Target: a lattice parameter b of 5.20 Å for In2O3 (Pbcn), within 0.08 Å, reached by adjusting the share of In replaced by Al. Each run is a MACE-MPA-0+D3(BJ) calculation in MACE. The available settings are limited to 0, 12.5, 62.5, 75 and 100 %.

First, 0 % is tried, giving 5.55 Å. An extreme setting was used first and produced a result above the target. Only one side of the range is left to search. 62.5 % gave 5.02 Å. The target lies between the results at 0 % and 62.5 %. Next, 12.5 % is run, between the two, giving 5.43 Å. The search ends without a match. Between 12.5 % and 62.5 %, which are adjacent settings, the target of 5.20 Å is crossed, but neither result is within the tolerance. Closest: 62.5 %, giving 5.02 Å. By linear interpolation, the target would be reached at about 41 %.